We wanted to find the share of W replaced by Mo at which the volume per atom of YTaW4 (F-43m) came to 18.000 Å³, within 0.020 Å³, and answered this with PBEsol calculations in VASP 6.6.1. Runs could be carried out only at 0, 25, 50, 75 and 100 %, so the search was restricted to these settings.

A first run was made at 100 %. It gave 17.826 Å³. With the first run at the end of the available range and its result too low, every remaining candidate lay on one side. We took 75 % next and obtained 17.915 Å³.

From the last two runs, a linear estimate put the target at about 51 %. The nearest setting we could use was 50 %. It gave 18.002 Å³. The value was within the tolerance of the target, which ended the search.